**Finding the pressure at which Cd (hcp) reaches a target lattice parameter a**

The question here is at which pressure the lattice parameter a of Cd (hcp) reaches 2.9117 Å, within 0.0020 Å. Calculations with LDA in CP2K 2026.2 are used to answer it. Within this work, runs are possible at 0, 2, 4 and 6 GPa and at no other settings.

A first run is made at 0 GPa and gives 2.9459 Å. It is known that pressure usually shortens the lattice parameters. With the present value too high, the next run therefore uses 2 GPa, which yields 2.9282 Å. A straight line through the last two runs reaches the target at about 3.9 GPa. The nearest available setting is 4 GPa, and it gives 2.9118 Å. This is within the tolerance, so the search ends here.